### Matching a wanted formation energy among crystals that contain titanium

We have 10 crystals that contain titanium and want one with a formation energy of -0.50 eV/atom, allowing 0.06 eV/atom. Calculations with PET-OMAD-S in UPET 0.3.1 are made for one candidate at a time.

We start from values of volume per atom that were already calculated for every candidate:

| candidate | structure | volume per atom (Å³) |
|---|---|---|
| Hf4Ti2CN5 | P-3m1 | 10.85 |
| TiTa2VC4 | C2/m | 10.15 |
| Mg3TiB8 | P6/mmm | 9.16 |
| TiTaRuW | F-43m | 15.31 |
| HfTi3 | P-6m2 | 18.02 |
| TiS | NiAs type | 14.25 |
| TiNbSi2 | Cmmm | 14.97 |
| HfTi2TaSi8 | Pm | 14.56 |
| Ti2WCN2 | P3m1 | 9.68 |
| TiTaMo2 | Imm2 | 15.91 |

For crystals that contain titanium, earlier results suggest that volume per atom and formation energy mostly rise together. A candidate with a larger volume per atom is therefore likely to have a higher formation energy, and we choose accordingly.

Our first candidate, HfTi3, has a formation energy of 0.04 eV/atom. This is too high, so we turn to a crystal with a smaller volume per atom: TiTaRuW, whose volume per atom is 15.31 Å³. It gives -0.11 eV/atom. Too high, then, and so the next candidate should have a smaller volume per atom. We take TiS (14.25 Å³) and find -1.60 eV/atom. By a straight-line estimate, we want a volume per atom of about 15.03 Å³. The remaining candidate closest to this is TiNbSi2, at 14.97 Å³, and it gives -0.50 eV/atom. This value is within the tolerance, so this crystal is the one we wanted.